Using VASP 6.6.1 with r2SCAN, we search for the strain along [110] under uniaxial stress at which the density of BN (zinc blende) equals 3.495 g/cm³ to within 0.004 g/cm³. For this question, results are available only for -3, -2, -1 and 0 %.

We start with −3 % and obtain 3.580 g/cm³. We know that stretching a crystal usually lowers its density. With the current value too high, this points to −1 % as the next setting, and the run there gives 3.522 g/cm³. A linear estimate from the last two runs points to about −0.1 %. The nearest setting we can use is 0 %, and it gives 3.494 g/cm³. With this, the target of 3.495 g/cm³ is met within the tolerance, and we stop.